The share of Ni replaced by Pd required for the mean nearest-neighbour distance of Cs2Ni3Se4 (Fmmm) to reach 2.6645 Å, within a tolerance of 0.0070 Å, is located by a series of SevenNet-0 runs in SevenNet 0.13.0. The search was confined to the discrete settings 0, 33.3, 66.7 and 100 %.

An initial run at 66.7 % yields 2.7004 Å. The result is too high. Since a single run does not indicate which direction to take, a further calculation at 100 % is made, yielding 2.7800 Å.

As the value moved away from the target, the search is turned around, and the next run at 33.3 % yields 2.6629 Å. The result falls within the tolerance, and the search was terminated at this point.